We searched for the thickness of a film with (001) faces that brought the surface energy of Ti2O3 (Pnma) to 1.661 J/m², within 0.005 J/m², using PBE calculations in GPAW. Runs could be carried out only at 4.1, 8.2, 12.3 and 16.4 Å.

Starting at 8.2 Å, the calculation returned 1.689 J/m². This came out too high, but one run alone did not show the direction, so a second run followed at 16.4 Å, giving 1.759 J/m².

The last step went the wrong way, so the next run was made on the other side, at 4.1 Å. It gave 1.664 J/m². That result was close enough to 1.661 J/m², so the search stopped after three runs.